For GeSb2Te3Se (single layer), the biaxial strain in its plane giving a band gap of 0.442 eV (within 0.010 eV) is determined by a series of PBE runs in FLEUR MaX-R8.1. Relaxation of the structures had been carried out beforehand with PBEsol. Calculations are available for -2.4, -1.2, 0 and +1.2 % only.

The first calculation, at 0 %, results in 0.274 eV. As the result is too low and its dependence on the setting is not yet known, +1.2 % is tried as a second point. It yields 0.148 eV.

From the last two runs, a straight line suggests about -1.6 %. The closest setting available is -1.2 %, which yields 0.379 eV. Linear estimation from the last two results gives about -1.9 %. At -2.4 %, the nearest setting available, 0.446 eV is obtained. The target of 0.442 eV is met within the tolerance, and the search is stopped.